The search determines the share of Sn replaced by Ge at which the mean nearest-neighbour distance of SiSn (zinc blende) reaches 2.4673 Å to within 0.0050 Å, using GFN1-xTB calculations in tblite. Values exist only at 0, 50, 75 and 100 %, with no intermediate settings.

The search starts at 0 %, with 2.6124 Å. Since the result at the extreme setting was already too high, the search continues on the one remaining side with 50 %, which gives 2.4962 Å.

The last step went the right way but not far enough, so 75 % is next, giving 2.4812 Å. A linear estimate places the target at about 98 %. The run at the nearest setting, 100 %, yields 2.4677 Å. With 2.4677 Å at 100 %, the target of 2.4673 Å is met in four runs.